Tuning the minimum optical phonon frequency of BN (single layer) by biaxial strain in its plane

The aim of this series is to determine at which biaxial strain in its plane the minimum optical phonon frequency of BN (single layer) reaches 887 cm⁻¹, within 1 cm⁻¹. Calculations with Tersoff in LAMMPS 22 Jul 2025 are used to answer this. Only the settings 0, +0.75, +1.5 and +2.25 % are open to calculation in the present work.

The initial run was made at 0 % and produced 883 cm⁻¹. The starting setting was the most extreme one available. Its value fell short of the target. Settings on the far side do not exist, so the search moved the other way. With +1.5 %, the value is 891 cm⁻¹.

A straight line through the last two runs reaches the target at about +0.75 %. The nearest available setting is +0.75 %, which gave 887 cm⁻¹. The search is therefore complete: +0.75 % gives 887 cm⁻¹, which meets the target.